For NiGe (Pnma), the share of Ni replaced by Pd was sought at which the lattice parameter c equals 5.7274 Å, within 0.0200 Å. The answer was obtained from PBEsol calculations in the unnamed code. Only 0, 25, 50, 75 and 100 % are available as settings for these runs.

A first run was made at 100 % and gave 6.2108 Å. Since the first run already used an extreme setting and its value came out too high, the search could only continue in one direction. The next run was made at 50 %, which gave 5.9751 Å. The last step went the right way but not far enough, so 25 %, further on, was run next. It gave 5.8522 Å. This moved toward the target but not far enough, and the next run was made further on, at 0 %. It gave 5.7286 Å. The target of 5.7274 Å is met within the tolerance, so no further runs were needed.